The task is to find the biaxial strain in the (0001) plane that brings the density of WSe2 (P6_3/mmc) to 9.750 g/cm³, within 0.040 g/cm³. Each run uses PBE+D3(BJ) in GPAW. Only the settings -2.4, -1.2, 0, +1.2 and +2.4 % are available for this search.

Starting at 0 %, the calculation gives 9.553 g/cm³. So far the result is too low, and stretching a crystal usually lowers its density. The next run therefore uses -2.4 % and yields 9.934 g/cm³.

A straight line through the last two runs reaches the target at about -1.2 %. The nearest available setting is -1.2 %, and it gives 9.741 g/cm³. The value falls within the tolerance of the target, which ends the search.